# Finding the biaxial strain in the (110) plane at which Ba2ZrTiO6 (Fm-3m) reaches a given in-plane stress

Consider Ba2ZrTiO6 (Fm-3m). Calculations with rigid-ion Morse in LAMMPS are used to find the biaxial strain in the (110) plane at which its in-plane stress equals 2.212 GPa, to within 0.500 GPa. In this exercise the calculations can be carried out only at the settings -1.6, -0.8, +0.8 and +1.6 %, so the answer must be chosen from among these values.

Our first run is made at -1.6 %, and it gives -5.606 GPa. At this stage the value is too low. It is known that more stretching needs more tensile stress, and so the setting +0.8 % should bring the value closer to the target. The run gives 2.543 GPa.

That is close enough to 2.212 GPa to meet the tolerance, and the search is therefore finished. To hit 2.212 GPa exactly, interpolation between the runs suggests a setting of about +0.703 %.